This memo describes a search among 11 arsenic-doped crystals that contain phosphorus for one with a change in volume per atom of 0.69 %, within 0.04 %. Candidates are calculated one by one with PBE in the unnamed plane-wave code.

The candidates and their distance to the site's neighbours, as obtained in earlier calculations, are listed in the table below.

```
candidate   crystal structure                                                                 defect  mean distance to neighbours (Å)
SnP2O7                    P-1                                             As-doped, cell of 40 atoms                           2.2768
Ga5InP6                    Cm                                             As-doped, cell of 24 atoms                           2.4960
In2PN                   P-4m2                                             As-doped, cell of 32 atoms                           2.5832
GaInP2                   C2/m                                             As-doped, cell of 36 atoms                           2.7585
GaAlP2                    R3m                                             As-doped, cell of 28 atoms                           2.4417
AlGa2In2P5              I-4m2                                             As-doped, cell of 50 atoms                           2.6099
LaFe4P12                 Im-3                                             As-doped, cell of 34 atoms                           2.3703
Sr2Cu6P5               I4/mmm                                             As-doped, cell of 26 atoms                           2.5260
GaInSbP                  P3m1     As-doped, +2% biaxial strain in the (0001) plane, cell of 36 atoms                           2.6698
MnNiP                   P-62m                                             As-doped, cell of 27 atoms                           2.4688
Ga2InP3                    Cm  As-doped, −3.6% biaxial strain in the (11-20) plane, cell of 24 atoms                           2.4893
```

Previous results for arsenic-doped crystals that contain phosphorus suggest that a larger distance to the site's neighbours is mostly accompanied by a smaller change in volume per atom. The next candidate is chosen on this basis.

A first calculation, for As-doped SnP2O7, gives 2.66 %. Since the result exceeds the target, the next candidate should have a larger distance to the site's neighbours. This is As-doped AlGa2In2P5 (2.6099 Å), which gives 0.45 %. A straight line through the last two results puts the target at a distance to the site's neighbours of about 2.5737 Å. Of the remaining candidates, As-doped In2PN comes nearest (2.5832 Å), and it gives 0.72 %. This crystal meets the target of 0.69 % within the tolerance and is the one sought.